The aim is to find, among 15 films with (110) faces, one whose ionisation energy is 4.922 eV to within 0.090 eV. Each candidate is calculated in turn with HSE06@PBE, using GPAW. The crystal structures used here had been relaxed beforehand with PBE.

The table below lists the band gap for each candidate, taken from earlier calculations.

```
candidate        crystal structure                     film  band gap (eV)
GaP(110)               zinc blende                    5.8 Å           1.14
GaN(110)                         –   8 Å, Ga at the surface           2.55
NaAlAsI(110)                  Fmmm                    5.9 Å           1.39
BaPbCl4(110)                     –  10 Å, Pb at the surface           4.81
MgZnTe2(110)                Pmc2_1                    3.9 Å           3.22
Zn2TeSe(110)                     –   9 Å, Se at the surface           2.07
LiI(110)                         –   11 Å, I at the surface           4.47
Na2Te(110)            antifluorite                   15.5 Å           2.74
Cs2PtI2Br4(110)                  –    8 Å, I at the surface           1.81
Si(110)                    diamond          3.9 Å, H-capped           2.87
CdTe(110)              zinc blende                   11.7 Å           1.87
Cs2HgO2(110)                I4/mmm                    9.6 Å           3.56
Na2LiGaAs2(110)               Cmce                    9.2 Å           1.30
AlAs(110)                        –  12 Å, As at the surface           1.68
RbKCl2(110)                 P4/mmm                    9.8 Å           5.98
```

Past results for films with (110) faces point the way: a larger band gap has mostly come with a higher ionisation energy, and the choice follows from that.

Our first calculation is for GaN(110) and gives 6.597 eV.

Being too high, this points towards a smaller band gap. The candidate Na2LiGaAs2(110), with a band gap of 1.30 eV, gives 4.434 eV.

The linear estimate from the last two results is a band gap of about 1.58 eV. We take AlAs(110), at 1.68 eV the nearest one left, and get 5.738 eV.

Following a straight line through the two latest results, we aim for a band gap of about 1.44 eV. That points to NaAlAsI(110) (1.39 eV), which gives 4.875 eV.

So this is the one, and no further candidates need checking.